Take Fe8Ni3Pt (P-3m1). Which strain along [0001] under uniaxial stress gives it a mean nearest-neighbour distance of 2.5158 Å, to within 0.0020 Å? We'll find out by running EAM in LAMMPS. The choices are -1.5, -0.75, 0, +0.75 and +1.5 %. Those are the only settings we can run.

First run: 0 %. Result: 2.5252 Å. Our value is too high. Because stretching a crystal usually moves its atoms apart, the next step is -1.5 %. It gives 2.5062 Å. Draw a straight line through the last two runs. It hits the target at about -0.74 %. The nearest setting we can use is -0.75 %. There we get 2.5157 Å. This one is within the tolerance. So we are finished. It took three runs.